Among 11 crystals of three elements, is there one whose density comes to 4.650 g/cm³, within 0.200 g/cm³? The density of each candidate is worked out in turn, using rev-vdW-DF2 in VASP.

The candidates and their known values of mean atomic mass are these:

| candidate | structure | mean atomic mass (u) |
|---|---|---|
| Ga8P3N5 | P3m1 | 45.05 |
| Nb2WS6 | P-6m2 | 62.45 |
| WTeSe | Imm2 | 130.14 |
| Bi4Te3S3 | R3m | 131.49 |
| AlPN2 | Pmma | 21.49 |
| AlB7Sb8 | Pmm2 | 67.30 |
| Sn2Sb2Te5 | R3m | 124.33 |
| CrMoSe4 | P-6m2 | 77.31 |
| Zn3In2S6 | P3m1 | 56.19 |
| MgSnO3 | R3m | 38.20 |
| AlBN2 | Aem2 | 16.45 |

Among crystals of three elements, a higher mean atomic mass has usually gone hand in hand with a higher density. That pattern steers the search.

For CrMoSe4, the first crystal calculated, the density is 6.523 g/cm³.

Since the value is above the target, a crystal with a lower mean atomic mass comes next. MgSnO3, whose mean atomic mass is 38.20 u, yields 4.547 g/cm³.

That settles it: this is the crystal that meets the target of 4.650 g/cm³.